# Finding the pressure at which Ag2O (Pn-3m) reaches a target minimum direct gap

For Ag2O (Pn-3m), the pressure is sought at which the minimum direct gap equals 0.44 eV to within 0.01 eV. The runs use r2SCAN+D3(BJ) in GPAW. All structures used here had first been relaxed with r2SCAN. Calculations can be done at 0, 3, 6 and 12 GPa and at no other setting.

At 0 GPa, the first run gives 0.24 eV. A value that is too low at the outermost setting leaves a single direction open. The search therefore continues with 6 GPa and obtains 0.34 eV. A linear estimate from the last two runs puts the target at about 12.0 GPa. The nearest available setting, 12 GPa, gives 0.44 eV. The result lies close enough to 0.44 eV, so the search stops after three runs.